**Finding the strain along the line at right angles to a shortest lattice vector under uniaxial stress that gives CaCl2 (single layer) a chosen electron affinity**

Calculations with r2SCAN+D3(BJ) in GPAW 26.7.0 are used to find at which strain along the line at right angles to a shortest lattice vector under uniaxial stress the electron affinity of CaCl2 (single layer) equals 2.24 eV, within 0.01 eV. All structures used here had previously been relaxed with PBEsol. Calculations are available only at -3, -1.5, 0, +1.5 and +3 %.

The calculation at 0 %, the first in the series, gives 2.14 eV. The value is too low, and a single run does not tell which direction to take, so a second run follows at +3 %, giving 2.09 eV. Going the other way, the next run is at -1.5 %, which gives 2.20 eV. On a straight line through the last two runs, the target falls at roughly -3.1 %. The next run is therefore at -3 %, which gives 2.26 eV. The search ends without a match. Between -3 % and -1.5 %, two adjacent settings, the result crosses the target of 2.24 eV, although neither comes within the tolerance. Of the two, -3 % comes closest with 2.26 eV. Interpolating linearly gives a setting of about -2.5 %.